At which biaxial strain in the (001) plane does ZrO2 (Pca2_1) have a strain normal to the plane of -1.155 %, to within 0.100 %? Calculations with PET-MAD-S 1.6 in UPET are used to answer this. The available settings are -2, -1, +1 and +2 %, and runs at settings in between are not possible.

Starting at +1 %, the calculation gives -0.583 %. The value so far is too high. Because a crystal that is stretched in a plane usually gets thinner across it, the next run uses +2 %, which gives -1.087 %. That is close enough to -1.155 %, and the search stops after two runs.